Solution: the strain along [100] under uniaxial stress needed for a given mean nearest-neighbour distance of In2Cd3GeO8 (Cm)

We look for the strain along [100] under uniaxial stress that brings the mean nearest-neighbour distance of In2Cd3GeO8 (Cm) to 2.016 Å, allowing a deviation of 0.001 Å. Each run uses LDA in VASP 6.6.1. The available settings are -3, -2, -1 and 0 %, and no other values can be run.

A first run is made at −1 %, and it gives 2.018 Å.

The value so far is too high. Since stretching a crystal usually moves its atoms apart, the next setting to try is −3 %, which gives 2.013 Å.

The linear estimate from the last two runs is about −1.8 %. The closest setting we can use is −2 %, and there the result is 2.015 Å.

Since this value lies within the tolerance, no further run is needed.

The runs described so far are summarised in the following table, in the order they were made.

| strain (%) | mean nearest-neighbour distance (Å) |
|---|---|
| −1 | 2.018 |
| −3 | 2.013 |
| −2 | 2.015 |